# Finding the biaxial strain in the (10-10) plane that gives SiC (wurtzite) a chosen density

For SiC (wurtzite), what biaxial strain in the (10-10) plane gives a density of 3.22 g/cm³ within 0.01 g/cm³? Calculations with PBEsol+D3(BJ), done in GPAW, will tell us. Only a fixed set of settings is available for the runs, namely -1.5, -0.75, 0, +0.75 and +1.5 %.

The first run, at 0 %, gives 3.26 g/cm³.

The result so far is too high. Since stretching a crystal usually lowers its density, the next setting should lie on the side that corrects this, so we ran +0.75 %, which gave 3.22 g/cm³.

That is close enough to the target of 3.22 g/cm³, and no further runs were needed. In total the search took two runs.